## Using the biaxial strain in the (0001) plane to bring the density of Pt3Te2Se4 (P-3m1) to a chosen value

What we set out to find was the biaxial strain in the (0001) plane that brought the density of Pt3Te2Se4 (P-3m1) to 10.079 g/cm³ within 0.009 g/cm³, using PBE+D3(BJ) calculations in VASP. Only the settings -0.75, 0, +0.75 and +1.5 % are admissible for the calculations.

We started at 0 % and got 10.052 g/cm³.

Since stretching a crystal usually lowers its density, and our value was too low, we went to -0.75 % next. It came out at 10.099 g/cm³. The target, 10.079 g/cm³, fell between the results for -0.75 % and 0 %, two settings right next to each other. Neither result was close enough, so the search stopped there. The best we had was -0.75 %, at 10.099 g/cm³. Interpolating linearly, we estimated that the target lay at about -0.43 %.